This search covers 9 crystals that contain titanium. It looks for a formation energy of -0.43 eV/atom, within 0.07 eV/atom. Each run is an r2SCAN+SOC calculation in the unnamed code for a single candidate. Earlier calculations give the mean nearest-neighbour distance for every candidate. The table lists them.

```
candidate	mean nearest-neighbour distance (Å)
TiIn2 (I4/mmm)	2.95
Ti3Cu (Pm-3n)	2.56
HfTiN2 (R-3m)	2.19
TiW2N3 (I4/mmm)	2.10
Ti2Pd3MoGe3 (Amm2)	2.54
Hf2TiCN2 (I4/mmm)	2.20
Ti2TaW5 (I4/mmm)	2.75
Hf2TiC3 (I4/mmm)	2.22
Ti3Cu2W (P4/mmm)	2.67
```

Earlier results cover crystals that contain titanium. Within this group, the formation energy is mostly higher when the mean nearest-neighbour distance is larger. This trend guides the next choice. The first candidate is Ti2Pd3MoGe3. Its formation energy comes out as -0.51 eV/atom. The last result is too low. A crystal with a larger mean nearest-neighbour distance is next. This is Ti3Cu2W, with a mean nearest-neighbour distance of 2.67 Å. It gives -0.03 eV/atom. A straight line through the last two results puts the target at a mean nearest-neighbour distance of about 2.56 Å. Among those left, Ti3Cu comes nearest, at 2.56 Å. It gives -0.06 eV/atom. After three runs, the search is closed without a result. By the guiding rule and the values obtained, the wanted crystal should have a mean nearest-neighbour distance between 2.54 Å and 2.56 Å. No remaining candidate has a mean nearest-neighbour distance in that range. The nearest value came from Ti2Pd3MoGe3, at -0.51 eV/atom.